## Finding the share of Ga replaced by In at which Al2Ga3P5 (Cm) reaches a target lattice parameter c

Calculations with PBEsol in VASP were used to determine the share of Ga replaced by In at which Al2Ga3P5 (Cm) attains a lattice parameter c of 16.502 Å, within 0.040 Å. Only the settings 0, 33.3, 66.7, 83.3 and 100 % are accessible in the present set of runs.

At 0 %, the initial calculation yields 15.865 Å.

66.7 % was tried next, because the first run, made at the end of the range of settings, gave a value that was too low and left candidates on one side only. It gave 16.413 Å.

Linear estimation from the last two results places the target near 78 %, so we ran 83.3 %, which yields 16.525 Å.

After three runs, the setting 83.3 % gives 16.525 Å, which meets the target of 16.502 Å.